The aim is to find, among 13 crystals of space group Pmmm, one with a mean nearest-neighbour distance of 2.237 Å, within 0.030 Å. Candidates are calculated one by one with PBE in VASP.

The mean atomic mass is already known for every candidate:

```json
[
  {"candidate": "CsNaCd8Sb6", "mean atomic mass (u)": 111.6},
  {"candidate": "MnFePd2", "mean atomic mass (u)": 80.9},
  {"candidate": "Cu3CS", "mean atomic mass (u)": 46.9},
  {"candidate": "Ce4Cu2AuPd", "mean atomic mass (u)": 123.9},
  {"candidate": "MnCoPdPt", "mean atomic mass (u)": 103.8},
  {"candidate": "Fe2CoAg", "mean atomic mass (u)": 69.6},
  {"candidate": "BaSrHfTiO6", "mean atomic mass (u)": 54.7},
  {"candidate": "MnCdO2", "mean atomic mass (u)": 49.8},
  {"candidate": "TiAlCoIr", "mean atomic mass (u)": 81.5},
  {"candidate": "MnCo3", "mean atomic mass (u)": 57.9},
  {"candidate": "SrNiSO", "mean atomic mass (u)": 48.6},
  {"candidate": "SiGeSn2S8", "mean atomic mass (u)": 49.6},
  {"candidate": "Sn4Se3S", "mean atomic mass (u)": 93.0}
]
```

For crystals of space group Pmmm, earlier results show mean atomic mass and mean nearest-neighbour distance mostly rising together. A higher mean atomic mass therefore points to a larger mean nearest-neighbour distance.

First calculated is TiAlCoIr: 2.606 Å. Since the result lies above the target, MnCdO2 comes next, with a lower mean atomic mass of 49.8 u. Its value is 2.316 Å. The value exceeds the target, which points to a lower mean atomic mass. Cu3CS, with 46.9 u, gives 2.074 Å. The value falls short of the target, which points to a higher mean atomic mass. SiGeSn2S8, with 49.6 u, gives 2.421 Å. This is too high, so the next candidate has a lower mean atomic mass: SrNiSO, at 48.6 u. It gives 2.257 Å. This crystal fits the target, and no further candidates are needed.